### Which of the crystals that contain nickel reaches a chosen formation energy

This section searches 12 crystals that contain nickel for a formation energy of 0.19 eV/atom, with a tolerance of 0.04 eV/atom. We compute the formation energy of one candidate after another with PBE in VASP. The following table gives, for every candidate, the mean nearest-neighbour distance known from earlier calculations.

| candidate | mean nearest-neighbour distance (Å) |
|---|---|
| NiAgMo2 (Pmm2) | 2.6654 |
| NiCu3Pt2Ir3 (P31m) | 2.6390 |
| La2CoNiS6 (R-3) | 2.4367 |
| Al5Ni2 (P6_3/mmc) | 2.4173 |
| Ni9PdPt2 (Cmmm) | 2.5759 |
| SrTiNi2Sb2 (R3m) | 2.5624 |
| Al2NiPt (Pmn2_1) | 2.5100 |
| Ni2PdSn (Heusler) | 2.6421 |
| NiW3 (Cu3Au type) | 2.7611 |
| Cd3CoNi3Ag (P4mm) | 2.6048 |
| NiMo (CsCl type) | 2.5928 |
| CoNiSi2Sb2 (R3m) | 2.4859 |

Earlier calculations on crystals that contain nickel reveal a trend: the crystals with a larger mean nearest-neighbour distance mostly show a higher formation energy as well. The search follows this trend.

For Ni2PdSn, our first candidate, the calculation yields -0.23 eV/atom. Since the result falls short of the target, the next candidate has a larger mean nearest-neighbour distance. We take NiW3 (2.7611 Å) and find 0.18 eV/atom. With this crystal the search reaches its goal. It takes two runs in all.